**Minimum optical phonon frequency of TiCoAs (half-Heusler) as a function of pressure**

The question is at which pressure the minimum optical phonon frequency of TiCoAs (half-Heusler) reaches 264 cm⁻¹, within 1 cm⁻¹. We answer it with r2SCAN+rVV10 calculations in VASP 6.6.1. For this question, the choice is limited to 0, 2.5, 5 and 10 GPa, since those are the only settings at which runs are possible.

At 10 GPa, the result is 281 cm⁻¹. Starting from an extreme setting, the first result was too high. Settings on that side are exhausted by definition, so we move inward to 5 GPa. The result there is 270 cm⁻¹. Drawing a straight line through the last two results, the target falls at about 2.3 GPa. The nearest setting we can use is 2.5 GPa. It gives 264 cm⁻¹. That result is close enough to the target, and the search ends.